Finding the pressure for a target lattice parameter a in TiTaSiC (R3m)

At which pressure does the lattice parameter a of TiTaSiC (R3m) come to 3.0428 Å? The answer is found by calculations with PBE in VASP 6.6.1. A deviation of up to 0.0020 Å is accepted. The available settings are limited to 0, 1.5, 3, 4.5 and 6 GPa.

The search starts at 0 GPa. The result is 3.0776 Å. The current value is too high. It is known that pressure usually shortens the lattice parameters. The search therefore moves to 3 GPa, which gives 3.0601 Å. The linear estimate through the two latest points is 6.0 GPa. Rounded to an available setting, this is 6 GPa. The calculation there gives 3.0438 Å. The result is close enough to the target. The search finishes after three runs.

Each run of the workflow has one row in the table below. The rows keep the order of the runs.

```
pressure (GPa)   a (Å)
0               3.0776
3               3.0601
6               3.0438
```